Among 11 crystals that contain oxygen, which one has an elastic constant C44 of 62.91 GPa, to within 4.00 GPa? Candidates are calculated one after the other with LDA in the unnamed code. Values of the volume per atom from earlier calculations are available for each candidate and are shown in the table below.

```
candidate  structure  volume per atom (Å³)
YScO3            R-3                 12.47
CaTi2PbO6     P4/mmm                 11.36
Sc2AlInO6         R3                 10.65
ScGaIn2O6         R3                 11.30
MgIn2O4       spinel                 12.41
Ag2GePbO4      P-3m1                 14.55
CsRb2TaO8      I-42m                 16.14
AlGaIn2O6      P-6m2                 10.91
TcO3       ReO3 type                 12.71
Sc2CdSnO6      P-6m2                 12.64
BaBiAsO6        P312                 14.92
```

Earlier results for crystals that contain oxygen show that those with a larger volume per atom mostly have a lower elastic constant C44. This relation is used to guide the choice of candidates.

1. The first candidate is YScO3, whose elastic constant C44 comes out as 75.35 GPa.
2. Since the result exceeds the target, the next candidate should have a larger volume per atom. TcO3, at 12.71 Å³, is selected and yields 70.08 GPa.
3. The value lies above the target. The search therefore moves to Ag2GePbO4, whose volume per atom of 14.55 Å³ is larger, and obtains 11.13 GPa.

The search ends without a match. Based on the results so far and the rule that guided the search, the wanted crystal should have a volume per atom between 12.71 Å³ and 14.55 Å³, but none of the remaining candidates falls in that interval. After three runs, the closest result was that of TcO3, at 70.08 GPa.